# Finding the share of Y replaced by Sc that gives YCu (CsCl type) a chosen density

I tried to determine the share of Y replaced by Sc at which YCu (CsCl type) reaches a density of 5.464 g/cm³, allowing a deviation of 0.040 g/cm³. All runs were done with PET-OMAD-S in UPET 0.3.1. The settings available to me were 0, 25, 50, 75 and 100 %, and no others.

My first run, at 25 %, gave 6.118 g/cm³. With the value too high and only one point so far, I needed a second run to see the trend. At 0 % I got 6.307 g/cm³. I had moved in the wrong direction, so my next run was at 50 %, on the other side. The result was 5.914 g/cm³. Since the change was in the right direction but too small, I continued to 75 % and got 5.693 g/cm³. The value was getting closer but had not reached the target yet. I therefore tried 100 %, a bit further on, which gave 5.450 g/cm³. Since this lies within the tolerance, I took it as the final result and stopped. Between the runs, the value should pass exactly 5.464 g/cm³ at about 98.6 %, according to an interpolation.

The runs I made, listed in the same order as I did them, are shown in this table.

| share replaced (%) | density (g/cm³) |
|---|---|
| 25 | 6.118 |
| 0 | 6.307 |
| 50 | 5.914 |
| 75 | 5.693 |
| 100 | 5.450 |